Search over the strain along [100] under uniaxial stress for Ba3CdF8 (Pm), target minimum direct gap 4.806 eV, tolerance 0.005 eV. Method PBEsol, program Quantum ESPRESSO. Available settings for the runs: -1.2, 0, +1.2 and +2.4 %. No other values can be run.

First run at 0 %: 4.782 eV. Too low. One run does not show which way to go, so a second run at +2.4 %: 4.712 eV. A linear estimate gives about −0.8 %. Run at −1.2 %, nearest possible: 4.807 eV. That meets the target 4.806 eV within tolerance. Search stopped after three runs.